Screening crystals that contain magnesium by Young's modulus

We calculate the Young's modulus of 9 crystals that contain magnesium one by one with SevenNet-0 in SevenNet 0.13.0 until one reaches 28 GPa within 6 GPa.

Earlier calculations give the formation energy of each candidate, as the following table lists.

<table>
<tr><th>candidate</th><th>structure</th><th>formation energy (eV/atom)</th></tr>
<tr><td>Mg2SiSnP4</td><td>I-4</td><td>−0.38</td></tr>
<tr><td>Mg3CdO4</td><td>P3m1</td><td>−2.22</td></tr>
<tr><td>MgAs2H4O8</td><td>P-1</td><td>−1.38</td></tr>
<tr><td>MgTiO3</td><td>R-3</td><td>−3.00</td></tr>
<tr><td>MgZnCu2O4</td><td>P3m1</td><td>−1.25</td></tr>
<tr><td>Mg2Hg2Te3Se</td><td>Pmm2</td><td>−0.56</td></tr>
<tr><td>MgAlInO4</td><td>R3m</td><td>−2.43</td></tr>
<tr><td>MgCu2SeS2</td><td>P3m1</td><td>−0.50</td></tr>
<tr><td>MgZnO2</td><td>R-3m</td><td>−2.04</td></tr>
</table>

Earlier results establish a rule that holds for crystals that contain magnesium: as the formation energy rises, the Young's modulus mostly falls. This rule steers the search. We calculate MgTiO3 first and obtain 194 GPa. Since the result is too high, the next candidate has a higher formation energy. We choose Mg2Hg2Te3Se (−0.56 eV/atom) and obtain 30 GPa. This crystal meets the target of 28 GPa, and the search stops.